## Adjusting biaxial strain in the (0001) plane to reach a target volume per atom for Cd2SO (P3m1)

At which biaxial strain in the (0001) plane does the volume per atom of Cd2SO (P3m1) come to 20.957 Å³ within 0.030 Å³? This was determined from a series of optB86b-vdW calculations performed with VASP. Runs are available at 0, +1.2, +2.4 and +3.6 % and at no other settings.

The first run, at +3.6 %, gives 21.408 Å³. The current value is too high. As stretching a crystal usually gives it more volume, the appropriate next setting is +2.4 %, and this yields 21.197 Å³. From the last two runs, a linear estimate puts the target at approximately +1.0 %. At +1.2 %, the closest available setting, the value is 20.972 Å³. The search therefore ends at +1.2 %, with 20.972 Å³, after three runs.

The table below lists all the calculations described above in the order in which they were carried out.

| strain (%) | volume per atom (Å³) |
|---|---|
| 3.6 | 21.408 |
| 2.4 | 21.197 |
| 1.2 | 20.972 |